The task is to find a crystal among 14 crystals of space group C2/m whose formation energy is −1.609 eV/atom. A deviation of 0.070 eV/atom is allowed. We calculate one candidate after another with PBE in SIESTA. The volume per atom of each candidate was calculated earlier. The next table gives these values.

| candidate | volume per atom (Å³) |
|---|---|
| Hf3NbO8 | 12.616 |
| Zr7HfC6N2 | 12.819 |
| InAuS2 | 20.928 |
| ScInN2 | 12.433 |
| GaInSe3 | 26.354 |
| VMn3O8 | 9.579 |
| Zr2Hf2CN3 | 12.244 |
| Hf4ZnGa6Ag | 17.355 |
| Hf4CN3 | 12.051 |
| HgSiO3 | 11.931 |
| Zr5Hf2N7 | 12.086 |
| Zr2Hf4NbN7 | 11.804 |
| Sc5In2N7 | 12.023 |
| Y2Sc2GaN5 | 12.728 |

Earlier results for crystals of space group C2/m show a trend. Those with a larger volume per atom mostly have a higher formation energy. We use this to choose the next candidate. Sc5In2N7 is calculated first. Its formation energy is −1.463 eV/atom. This is too high. So we pick a crystal with a smaller volume per atom: Zr2Hf4NbN7, with 11.804 Å³. It gives −1.854 eV/atom. Too low. We move to a larger volume per atom and choose HgSiO3 (11.931 Å³). The result is −1.580 eV/atom. This crystal meets the tolerance. The search ends after three runs.